### A search among crystals that contain tin for a given mean nearest-neighbour distance

The aim is to find, among 13 crystals that contain tin, one whose mean nearest-neighbour distance is 1.8538 Å within 0.0300 Å. Candidates are done one at a time, with LAK in VASP 6.6.1.

The mean atomic mass of each candidate is listed below. These values are already known.

```
candidate                  mean atomic mass (u)
Yb3SnO (Pm-3m)                           130.77
ZrSn2Pb3O9 (Pmm2)                         72.95
SiGeSn2 (P-4m2)                           84.53
ZrSnO3 (cubic perovskite)                 51.59
TiSnPb2O6 (Imm2)                          67.70
HfSnSe4 (Cmmm)                           102.18
Ge4Sn3Pb (Amm2)                          106.73
SiGeSn2O8 (Imm2)                          38.84
HfSiGeSnO8 (Imm2)                         43.83
KSn4P3O12 (R3c)                           39.94
SrSnS3 (cubic perovskite)                 60.50
GeSn3O8 (P2)                              46.40
Pt7Sn (Fm-3m)                            185.53
```

In crystals that contain tin, mean atomic mass and mean nearest-neighbour distance mostly rise together, according to earlier results. So a higher mean atomic mass points to a larger mean nearest-neighbour distance. This guides the choice. The first calculation, for Yb3SnO, gives 2.5745 Å. The value is too high. So the next pick is ZrSnO3, whose mean atomic mass is lower, at 51.59 u. It gives 2.2684 Å. Since this exceeds the target, the search moves to a lower mean atomic mass. SiGeSn2O8 has 38.84 u and gives 1.8618 Å. This is the crystal sought. The search took three runs.